Which of 12 films with (110) faces that contain tellurium has an ionisation energy of 4.71 eV, within 0.04 eV? I calculate the ionisation energy with PBE in Quantum ESPRESSO 7.5, one candidate at a time. From earlier calculations I already know the mean nearest-neighbour distance of each candidate:

\begin{tabular}{lrrr}
\hline
candidate & crystal structure & film & mean nearest-neighbour distance (Å) \\
\hline
Hg3Te2Se(110) & – & 14 Å, Se at the surface & 2.766 \\
CdTe(110) & – & 9 Å, Te at the surface & 2.805 \\
ZrGeTe4(110) & Cmc2\_1 & 11.5 Å & 2.751 \\
SrTe(110) & rock salt & 4.8 Å & 3.172 \\
Pb5TeS4(110) & C2/m & 8.2 Å & 2.765 \\
Si5Te2S8(110) & – & 10 Å, Te at the surface & 2.169 \\
Cd5Te3S2(110) & – & 12 Å, S at the surface & 2.684 \\
Cd5Te3Se2(110) & – & 12 Å, Se at the surface & 2.744 \\
HgTe(110) & zinc blende & 4.7 Å & 2.798 \\
MgTe(110) & zinc blende & 11.5 Å & 2.773 \\
Cd2TeSe(110) & – & 9 Å, Se at the surface & 2.693 \\
Cd2TeS(110) & – & 9 Å, S at the surface & 2.615 \\
\hline
\end{tabular}

Earlier results on films with (110) faces that contain tellurium link a larger mean nearest-neighbour distance to a lower ionisation energy in most cases, and I rely on that when picking candidates. First I calculate MgTe(110), which gives 5.78 eV. The result lies above the target. Next I take SrTe(110), with a larger mean nearest-neighbour distance of 3.172 Å, and obtain 4.67 eV. This candidate is the one I wanted, found after two runs.